This search goes through 13 sheets that contain tin to find one with an ionisation energy of 6.5 eV within 0.1 eV. The calculations use PBE0@PBE in GPAW, one crystal at a time. These calculations start from structures that had previously been relaxed with rev-vdW-DF2. Previous calculations have established the band gap of each candidate. These values are collected here.

| candidate | form | band gap (eV) |
|---|---|---|
| GeSnO2 | single layer | 3.2 |
| SnPS3 | single layer | 3.0 |
| ZrSnF6 | single layer | 7.1 |
| PtSnS4 | single layer | 2.7 |
| Sn2BiSb3Te8 | 2 layers | 1.1 |
| PtSn3Se8 | single layer | 2.2 |
| SnPbBr4 | single layer | 3.8 |
| GeSnBi4Te8 | single layer | 1.6 |
| SnPbO2 | 4 layers | 2.1 |
| SnSe | 2 layers | 1.9 |
| GeSnTe2 | single layer | 1.7 |
| GeSnSeS | 2 layers | 1.9 |
| BaSnF4 | single layer | 5.9 |

Since earlier results for sheets that contain tin show that a larger band gap mostly goes with a higher ionisation energy, the band gap serves as a guide in this search.

For SnPbO2, the first crystal calculated, the result is 5.5 eV.

Since the value is too low, the next candidate is GeSnO2, with a larger band gap of 3.2 eV. Its result is 6.6 eV.

This is the crystal that was looked for, so the search ends here.